## Matching a wanted volume per atom among crystals that contain hafnium

The question is which of 17 crystals that contain hafnium has a volume per atom of 19.2 Å³, within 0.3 Å³. The volume per atom is calculated with PET-OMat-S in UPET, for one candidate at a time.

The following table gives the mean atomic mass of every candidate. This property is known in advance.

| candidate | mean atomic mass (u) |
|---|---|
| HfMn3Fe3Ge6 (P2) | 73 |
| Zr2HfCN2 (P3m1) | 67 |
| HfPd3 (Cu3Au type) | 124 |
| HfNbSi2 (R-3m) | 82 |
| Hf3IrSi4 (Pm) | 105 |
| HfTiNbWN4 (P2/m) | 70 |
| ZrHf2SnO8 (P1) | 58 |
| Hf3NbSi8 (C222) | 71 |
| CeHfN2 (P4/mmm) | 87 |
| Hf2Ni3S2 (R-3m) | 85 |
| Zr2HfSiO8 (P-4m2) | 43 |
| HfSe (NiAs type) | 129 |
| ZrHfH2 (Pmm2) | 68 |
| NaLaHf2O6 (Fm-3m) | 61 |
| RbScHf2O6 (Amm2) | 58 |
| KEuHfWO6 (F-43m) | 65 |
| HfMoN2 (P-3m1) | 76 |

The choice is guided by earlier results. For crystals that contain hafnium, those with a higher mean atomic mass mostly show a larger volume per atom. The first candidate is HfNbSi2. Its volume per atom comes out as 18.1 Å³. The result is too low. The next candidate is CeHfN2, with a higher mean atomic mass of 87 u. It gives 13.8 Å³. For CeHfN2, the value moved away from the target, against the rule. The mean atomic mass alone does not decide the result. The search continues. Since the value is too low, HfSe is tried next for its higher mean atomic mass of 129 u. It gives 19.3 Å³. That matches the target. No further crystal needs to be checked.